Using PET-MAD-S 1.6 in UPET 0.3.1, candidates from 10 crystals that contain germanium are calculated one after another until one has a transverse speed of sound of 2.8 km/s, within 0.1 km/s.

The volume per atom of each candidate, known from earlier calculations:

| candidate | structure | volume per atom (Å³) |
|---|---|---|
| YRe2GeC | Cmcm | 15.912 |
| GeSnPb2 | R3m | 35.438 |
| CdGeB4 | Pmmm | 10.853 |
| GeSn2C | P-4m2 | 21.762 |
| Sr2Al3Ge3PbH3 | R3 | 19.667 |
| HfAgGe | I4/mmm | 17.940 |
| Ge8Sn4Te8SeS3 | P3m1 | 27.647 |
| Ge3TeS2 | P-3m1 | 22.112 |
| Ge4Sn | I-4m2 | 25.384 |
| Zr2Ge2PI | P4mm | 21.573 |

Among crystals that contain germanium, a larger volume per atom has mostly gone with a lower transverse speed of sound in earlier results, and the choice follows this.

1. Ge4Sn is run first and yields 2.4 km/s.
2. The result falls short, so the search moves to a smaller volume per atom: HfAgGe (17.940 Å³) yields 2.2 km/s.
3. For HfAgGe, the result moved away from the target. Volume per atom does not tell the whole story, so the search continues. To bring the value up, CdGeB4 follows, whose volume per atom of 10.853 Å³ is smaller. Result: 2.8 km/s.

That matches the target of 2.8 km/s, so this is the crystal sought. The search ends after three runs.